Search over biaxial strain in the (010) plane for LaZn2 (Imma): the strain normal to the plane should come to 0.72 % within 0.10 %. Calculations: PBEsol, Quantum ESPRESSO. Calculations can be done at -1.5, -0.75, +0.75 and +1.5 % only.

Starting at +1.5 %, the result is -1.36 %. The value so far is too low. Since a crystal that is stretched in a plane usually gets thinner across it, the next setting is +0.75 %, which gives -0.67 %. Drawing a straight line through the last two results gives about -0.76 %. -0.75 % is the nearest setting and yields 0.67 %. This is within the tolerance, so the search ends.